Calculations with PBE, performed in Quantum ESPRESSO, were used to establish at which biaxial strain in the (001) plane the minimum direct gap of Al2AsP (P-4m2) came to 1.296 eV within a tolerance of 0.010 eV. The calculations were restricted to -2.4, -1.2, 0, +1.2 and +2.4 %, and no other settings were available.

A first calculation was carried out at 0 % and gave 1.488 eV. This was higher than the target. A single result did not show in which direction to move, so the calculation was repeated at -1.2 %, which gave 1.503 eV. The direction of the last step was wrong. A run on the other side, at +2.4 %, gave 1.291 eV. The value was within the tolerance, so the search concluded after three runs. Interpolating between the runs, the setting for precisely 1.296 eV was estimated at about +2.34 %.